The question for HfSi2GeO8 (P3) is this: at which biaxial strain in the (0001) plane does its density come to 3.261 g/cm³, within 0.009 g/cm³? Calculations with PET-OMAD-S in UPET 0.3.1 will tell us. In answering this, we are restricted to the settings at which a run can be made, namely -1.6, -0.8, 0, +0.8 and +1.6 %.

Starting at +0.8 %, we obtain 3.168 g/cm³. We know that stretching a crystal usually lowers its density. With the current value too low, this points us toward 0 %, and the run there gives 3.212 g/cm³. By a linear estimate from the last two runs, the target should lie at about -0.89 %. The run at -0.8 %, the nearest setting available, gives 3.257 g/cm³. That falls within the tolerance, so no further runs are needed, and the search is complete after three runs.